Here it is shown how the biaxial strain in the (111) plane can be found at which the mean nearest-neighbour distance of ThB12 (Fm-3m) equals 1.8490 Å to within 0.0020 Å. Each run is a calculation with PBEsol in VASP 6.6.1. The choice of settings is limited, since a run can be set up only at -1.2, 0, +1.2 and +2.4 %.

The search is started at 0 %, where 1.8235 Å is obtained. The result obtained so far is too low. This can be corrected by using the fact that stretching a crystal usually moves its atoms apart. On that basis +1.2 % is chosen, giving 1.8362 Å. By a linear estimate through the last two points, about +2.4 % would be needed. The run is therefore made at +2.4 %, the nearest available setting, and gives 1.8494 Å. This is within the tolerance, so the search is complete.

The runs are collected in the following table in the order in which they were carried out.

```
strain (%)  mean nearest-neighbour distance (Å)
0                                        1.8235
1.2                                      1.8362
2.4                                      1.8494
```